# Adjustment of the mean nearest-neighbour distance of LiAg2 (P2/m) by variation of the strain along [010] under uniaxial stress

The mean nearest-neighbour distance of LiAg2 (P2/m) is to be brought to 2.654 Å, within 0.001 Å, by choice of the strain along [010] under uniaxial stress. Runs at several settings are calculated with LDA in the unnamed plane-wave code. No settings other than 0, +0.5, +1 and +1.5 % are accessible for the runs.

First, 0 % is tried. This gives 2.668 Å.

Too high a value was returned by the first run, made at an extreme setting. This left settings on a single side, of which +0.5 % was taken next. It gave 2.663 Å.

About +1.40 % is obtained as a linear estimate from the last two runs. +1.5 % is the nearest setting available, and 2.654 Å is found there.

The target of 2.654 Å is reached within the tolerance. No further settings were tried.